## The biaxial strain in the (001) plane that gives CsI (rock salt) a chosen strain normal to the plane

The search varies the biaxial strain in the (001) plane until the strain normal to the plane of CsI (rock salt) matches 0.211 % within 0.050 %, using PBE+D3(BJ)+SOC in SIESTA. Runs are possible at -3, -1.5, +1.5 and +3 % only.

The search begins at −3 %, which yields 0.444 %. So far the result is too high, and a crystal that is stretched in a plane usually gets thinner across it. The next run therefore uses +1.5 % and yields −0.215 %. A straight line through the two latest results meets the target near −1.4 %. The closest available setting is −1.5 %, which gives 0.228 %. The value falls within the tolerance of the target, which ends the search.